# Adjusting the pressure to obtain a given lattice parameter c in TaCo3 (R-3m)

This section describes how I searched for the pressure at which the lattice parameter c of TaCo3 (R-3m) equals 18.3976 Å within 0.0100 Å, with calculations at the PBEsol level in VASP. Only 0, 5, 10 and 15 GPa can be used as settings.

I started at 0 GPa, which gives 18.5004 Å.

I found the value to be too high. As pressure usually shortens the lattice parameters, the next setting to try was 5 GPa, and it gave 18.3959 Å.

This is within the tolerance of the target, so I stopped the search here.